# Which of the crystals that contain selenium meets a target minimum direct gap

Which of 9 crystals that contain selenium has a minimum direct gap of 0.158 eV, within 0.030 eV? The minimum direct gap is calculated with PBE in Quantum ESPRESSO 7.5, one candidate at a time.

The mean atomic mass is already known for every candidate:

```
candidate,structure,mean atomic mass (u)
MgCd2Se3,P3m1,81
CdSe2,Pa-3,90
KNbCu2Se4,Ama2,72
MgCd3Se4,Amm2,85
Sn2Pb5Se2S5,R3m,114
MgPb2SeS2,Immm,97
MgH2SeO5,C2/c,21
Zn3CdSe4,P3m1,78
Mg2Cd3SeS4,R3m,59
```

Among crystals that contain selenium, earlier results link a higher mean atomic mass to a smaller minimum direct gap in most cases. The search uses this. The search starts with MgCd2Se3, which gives 0.930 eV. Since the result lies above the target, MgPb2SeS2 comes next, with a higher mean atomic mass of 97 u. Its value is 1.377 eV. The result for MgPb2SeS2 moved away from the target, against the rule of thumb, so the mean atomic mass is not all that counts. The search goes on. A higher mean atomic mass should lower the result, so Sn2Pb5Se2S5 (114 u) follows and gives 0.164 eV. That matches the target of 0.158 eV, so this is the crystal sought. The search ends after three runs.